Which of 11 crystals of space group R-3m that contain carbon has a mean nearest-neighbour distance of 2.3325 Å, within 0.0080 Å? To answer this, I calculated the mean nearest-neighbour distance of one candidate after another with SevenNet-0 in SevenNet 0.13.0. The table below gives the known mean atomic mass for every candidate.

```json
[
  {"candidate": "Zr4C3O", "mean atomic mass (u)": 52.1},
  {"candidate": "TiCrC2", "mean atomic mass (u)": 31.0},
  {"candidate": "TiTaC2", "mean atomic mass (u)": 63.2},
  {"candidate": "Hf4C3O", "mean atomic mass (u)": 95.7},
  {"candidate": "Ti4CN3", "mean atomic mass (u)": 30.7},
  {"candidate": "CrMoC2", "mean atomic mass (u)": 43.0},
  {"candidate": "Zr4CN3", "mean atomic mass (u)": 52.4},
  {"candidate": "ZrTaC2", "mean atomic mass (u)": 74.0},
  {"candidate": "ZrHf6C7", "mean atomic mass (u)": 89.0},
  {"candidate": "Ta2CS", "mean atomic mass (u)": 101.5},
  {"candidate": "HfTaC2", "mean atomic mass (u)": 95.9}
]
```

To choose among the candidates, I relied on earlier results for crystals of space group R-3m that contain carbon: in these, the mean nearest-neighbour distance is mostly larger where the mean atomic mass is higher.

Starting with Ti4CN3, I obtain 2.1302 Å. To raise the result, I turned to ZrHf6C7, which has a higher mean atomic mass of 89.0 u. Its result is 2.3276 Å. This meets the target: ZrHf6C7 has 2.3276 Å, and I stopped after two runs.